The aim is to find, among 16 crystals of space group I4mm, a crystal with a volume per atom of 14.137 Å³, allowing 0.400 Å³. Calculations with AM05 in SIESTA 5.4.2 are done for one candidate after another. The following table gives the mean atomic mass, already available for all candidates.

```
candidate    mean atomic mass (u)
WSiGe                       94.85
LaGa3Pt                    108.63
BaHfCuO4                    63.34
RbLi2CuO2                   32.48
HfCuPbO4                    73.32
SrGa3Pt                     98.37
BaGa3Pt                    108.32
LaAl3Au                     83.37
SrLi2TaNbO7                 40.61
LaAl3Hg                     84.09
LaAl3Ag                     65.55
MgGa3Pt                     85.71
SrHfCuO4                    56.24
HfWSe5                     108.17
NaLi2CuO2                   22.07
KLi2CuO2                    24.75
```

Within crystals of space group I4mm, earlier results link a higher mean atomic mass to a larger volume per atom in most cases, which offers a guide for the search.

For HfWSe5, the first candidate, the calculated volume per atom is 39.397 Å³. Since the value is too high, we move to a crystal with a lower mean atomic mass, namely NaLi2CuO2 at 22.07 u. Its result is 11.922 Å³. Fitting a straight line to the last two results places the target at a mean atomic mass of about 29.01 u. Among those left, RbLi2CuO2 with 32.48 u comes closest, and the calculation returns 13.945 Å³. This crystal is therefore the one being looked for, and the search stops.